At which biaxial strain in the (100) plane does the density of ZrTaNb4N6 (C2/m) come to 8.93 g/cm³, within 0.01 g/cm³? We answer this with calculations using PET-OMat-S in UPET 0.3.1. We restrict the calculations to the settings -1, 0, +1 and +2 %, since the setup admits no others.

The first run, at 0 %, gives 8.99 g/cm³.

The current value is too high. Since stretching a crystal usually lowers its density, the search moves to +1 %, which gives 8.93 g/cm³. With this result inside the tolerance around the target of 8.93 g/cm³, the search concludes after two runs.